The question is which of 13 crystals that contain tin has a longitudinal speed of sound of 7.529 km/s, within 0.100 km/s. The longitudinal speed of sound is calculated with r2SCAN+D3(BJ)-ATM in the unnamed plane-wave code, one candidate at a time. Below is the mean atomic mass of each candidate, which is known in advance.

```
candidate   structure  mean atomic mass (u)
SiSn         wurtzite                  73.4
SiSn        rock salt                  73.4
SiSn             Pmm2                  73.4
MgZnSnO4         Imma                  38.9
SnO2           rutile                  50.2
Mg3ZnSn2O8       R-3m                  36.0
MgZn3Sn2O8       R-3m                  41.8
Si3SnO8          Immm                  27.6
Mg2SnO4        spinel                  33.0
SnSiO4          F-43m                  35.1
Zn2SnO4        spinel                  44.8
Ge3Sn3N8         R-3m                  49.0
SiSn        NiAs type                  73.4
```

Among crystals that contain tin, a higher mean atomic mass mostly goes with a lower longitudinal speed of sound, at least in earlier results. That is a useful guide here.

I began with MgZn3Sn2O8 and got a longitudinal speed of sound of 6.403 km/s. To bring the value up, Si3SnO8 is next, as its mean atomic mass is lower (27.6 u). The result is 9.761 km/s. Based on a straight line through the previous two results, a mean atomic mass of about 37.0 u should do it. That makes Mg3ZnSn2O8 (36.0 u) the best choice left, and it gives 6.928 km/s. Drawing a straight line through the last two points, the target sits near a mean atomic mass of 34.2 u. The closest remaining candidate is SnSiO4 at 35.1 u, which gives 7.538 km/s. This crystal matches 7.529 km/s within tolerance, which ends the search.